For SiS2 (I-42d), we searched for the thickness of a film with (110) faces yielding an electron affinity of 3.990 eV within 0.001 eV, with each run calculated at the HSE06 level in VASP. Structural relaxation preceded these calculations and was done with PBE. Runs can be carried out only at 7.6, 9.5, 11.4 and 13.4 Å, with no intermediate settings.

The first run, at 7.6 Å, gives 4.115 eV. With the first run placed at one end of the range of settings and its result too high, all remaining candidates lie on a single side. Among them, 9.5 Å comes next, and it gives 3.993 eV.

The value approaches the target but does not yet reach it. Going further, to 13.4 Å, gives 3.989 eV. Since this is within the tolerance, the search is complete after three runs.